### Which of the crystals that contain lithium meets the effective hole mass target

Using SCAN in VASP, candidates from 11 crystals that contain lithium are calculated in turn to find an effective hole mass of 1.0 mₑ, within 0.1 mₑ.

Known band gap of the candidates, taken from earlier calculations:

```json
[
  {"candidate": "RbLi2Sb (Heusler)", "band gap (eV)": 1.51},
  {"candidate": "CsLi2Sb (Heusler)", "band gap (eV)": 1.04},
  {"candidate": "NaLiTa2O6 (R3)", "band gap (eV)": 4.09},
  {"candidate": "LiTaO3 (R3c)", "band gap (eV)": 4.44},
  {"candidate": "CsLiSe (P4/nmm)", "band gap (eV)": 2.80},
  {"candidate": "LiInO2 (I4_1/amd)", "band gap (eV)": 2.50},
  {"candidate": "NaLiTaNbO6 (R3)", "band gap (eV)": 3.72},
  {"candidate": "NaLiO (P6_3/mmc)", "band gap (eV)": 4.01},
  {"candidate": "LiTaNbHO6 (R3)", "band gap (eV)": 3.31},
  {"candidate": "Li6AsP (P-6m2)", "band gap (eV)": 1.04},
  {"candidate": "NaLi2As (Heusler)", "band gap (eV)": 1.65}
]
```

Among crystals that contain lithium, a larger band gap has mostly gone with a larger effective hole mass in earlier results, so that guides which candidate to try.

1. The first candidate is NaLiTa2O6. Its effective hole mass comes out as 2.5 mₑ.
2. Since the value is too high, NaLi2As is tried next for its smaller band gap of 1.65 eV. It gives 0.3 mₑ.
3. Linear estimate from the last two results: a band gap of about 2.43 eV. Next is LiInO2 (2.50 eV), the closest left, with 0.9 mₑ.

That matches the target of 1.0 mₑ within the tolerance. Search done after three runs.